Calculations with r2SCAN in VASP 6.6.1 are used to find out at which strain along [010] under uniaxial stress the volume per atom of Sc2AlIn2N5 (C2/m) equals 11.31 Å³, to within 0.01 Å³. Only the settings -0.75, 0, +0.75 and +1.5 % can be computed.

The first run, at 0 %, gives 11.36 Å³.
The current result is too high. Since stretching a crystal usually gives it more volume, the next setting is chosen on the side that corrects this, which is -0.75 %. It gives 11.32 Å³.
This value matches 11.31 Å³ within the tolerance, which ends the search.